Matching a wanted minimum direct gap in MgO (rock salt) by changing the biaxial strain in the (001) plane

I search for the biaxial strain in the (001) plane that gives MgO (rock salt) a minimum direct gap of 6.72 eV, within 0.04 eV. The runs use G0W0@PBE in VASP 6.6.1. The structures come from an earlier relaxation with PBEsol, not with the method used here. Keep in mind that the setup allows 0, +1, +2 and +3 % and nothing else.

At 0 %, the first run comes out at 7.22 eV.

The first run was made at an extreme of the available settings, and the value obtained was too high. Only the settings on one side therefore remain, and +1 % is taken next. It gives 7.03 eV.

The linear estimate from the last two runs puts the target at about +2.6 %. At +3 %, the closest setting I can use, the value is 6.65 eV.

The results at +1 % and +3 % lie on either side of the target, so +2 % is next. It gives 6.84 eV.

Although 6.72 eV falls between the results for the neighbouring settings +2 % and +3 %, neither of them comes within the tolerance, so the search ends without a match. Of the two, +3 % comes closest with 6.65 eV, and interpolating linearly between them puts the target near +2.6 %.